We ask at which biaxial strain in the (001) plane the volume per atom of AlN (rock salt) reaches 8.158 Å³, within 0.020 Å³, and answer this with PET-OMat-S calculations in UPET 0.3.1. Calculations are available only at the following settings: -3.6, -2.4, -1.2 and 0 %.

Starting at 0 %, the result is 8.417 Å³. The current value is too high, and the physics offers a clear guide here: stretching a crystal usually gives it more volume. Following this, the search turns to -2.4 %, where the value is 8.167 Å³. This meets the target of 8.158 Å³ within the tolerance, which concludes the search after two runs.